## Screening of crystals of space group Cm for a prescribed minimum direct gap

From 13 crystals of space group Cm, a crystal with a minimum direct gap of 1.4 eV, within 0.1 eV, is to be found. Candidates are calculated singly with LDA in GPAW 26.7.0. The calculations were based on structures previously relaxed with r2SCAN.

The candidates are listed with their known mean atomic mass.

| candidate | mean atomic mass (u) |
|---|---|
| B6P5N | 19.5 |
| Al2InBiP2 | 73.3 |
| Sn8Pb2Te5Se5 | 119.8 |
| Cd5PbSe3S3 | 91.9 |
| Si5Ge | 35.5 |
| ZnCd2Se2S | 80.0 |
| YScGa4N6 | 41.4 |
| AlGaIn2P4 | 56.3 |
| Al6PN5 | 21.9 |
| Al5GaSb6 | 77.9 |
| ZnCdTe2 | 108.2 |
| Sc5InN6 | 35.3 |
| Y3Sc2Ga3N8 | 42.4 |

For crystals of space group Cm, earlier calculations indicate that the minimum direct gap is mostly smaller where the mean atomic mass is higher. Candidates are selected with this in mind.

The first candidate is Sc5InN6, with a minimum direct gap of 1.8 eV.

Too high. A higher mean atomic mass is chosen next, that of AlGaIn2P4 (56.3 u), which yields 1.0 eV.

The linear estimate based on the last two results is a mean atomic mass of 45.8 u. Y3Sc2Ga3N8, with 42.4 u, is the closest candidate left, and 1.4 eV is obtained.

This crystal is therefore the one that was sought, and the search ends.